To find a Young's modulus of 58 GPa, within 2 GPa, among 13 crystals that contain arsenic, we evaluate the candidates one at a time with PET-OMat-S+D3(BJ) in UPET.

The following table reports the formation energy of each candidate as known from earlier calculations.

```
candidate              formation energy (eV/atom)
AlGa2As3 (Cm)                             −0.3295
Ga2In2Sb2AsP (Pm)                         −0.0989
AlGa4AsP4 (Cm)                            −0.4106
Al3In2AsP4 (R3m)                          −0.3749
Al5Ga3Sb7As (P1)                          −0.0925
CdAsP (I2_12_12_1)                        −0.0118
Al2InAs2N (I-4m2)                         −0.3528
Cd2Ge2AsP3 (C2)                           −0.0593
AlGa2As2P (Imm2)                          −0.3731
Al5AsP4 (Imm2)                            −0.5424
Hf3Si3As8 (C2)                            −0.2122
TiCoAs (half-Heusler)                     −0.8810
AlGaInAs3 (Pm)                            −0.2724
```

Earlier results for crystals that contain arsenic show that those with a higher formation energy mostly have a lower Young's modulus, and this guides the choice of the next candidate. We begin with Al2InAs2N and obtain 91 GPa. Since the value is too high, the search moves to Hf3Si3As8, whose formation energy is higher at −0.2122 eV/atom. Its result is 77 GPa. A linear estimate calls for a formation energy of about −0.0214 eV/atom. The nearest candidate still untried is CdAsP, at −0.0118 eV/atom, and its result is 58 GPa. The search therefore ends with this crystal, after three runs.